The biaxial strain in the (001) plane at which the in-plane stress of SrO (rock salt) equals -3.347 GPa, to within 0.300 GPa, is found by calculations in LAMMPS 22 Jul 2025 with rigid-ion Morse. The set of settings for which results can be obtained is limited to -1.6, -0.8, +0.8 and +1.6 %.

Starting at -0.8 % gives -1.617 GPa. The current result is too high. It is known that more stretching needs more tensile stress. The search therefore moves to -1.6 %, which yields -3.433 GPa. This meets the target -3.347 GPa within the tolerance. The search ends, having taken two runs.